At which share of Al replaced by Ga does the mean nearest-neighbour distance of MgAl2O4 (spinel) come to 1.921 Å, within a tolerance of 0.003 Å? This is established through calculations with HSE06 using VASP 6.6.1. For this purpose, computations are limited to the values 0, 25, 50, 75 and 100 %.

The starting point is 25 %, which gives 1.927 Å. As the value is too high and the direction of change is not yet known, a second run at 75 % is performed, with a result of 1.948 Å. The last two runs, joined by a straight line, indicate the target at roughly 11 %. The closest setting that can be used is 0 %, where the result is 1.919 Å. With this result the target of 1.921 Å is met within the tolerance, and the search is complete.